The transverse strain of CuAu3Sn4 (P2/m) as a function of strain along [001] under uniaxial stress: locating the target

The question for CuAu3Sn4 (P2/m) is at which strain along [001] under uniaxial stress its transverse strain reaches −1.2 %, within 0.1 %. We are answering it with PBEsol calculations in VASP. Only -3, -1.5, +1.5 and +3 % are open to us as settings for the runs.

We started at −1.5 % and got 0.6 %.

So far the result is too high. Since a crystal that is stretched in one direction usually shrinks across it, we moved to +1.5 % next, and that gave −0.6 %.

The linear estimate from the two most recent runs is about +3.0 %, so we went to the nearest available setting, +3 %. That gives −1.2 %.

This is close enough to the target of −1.2 %, and we stop after three runs.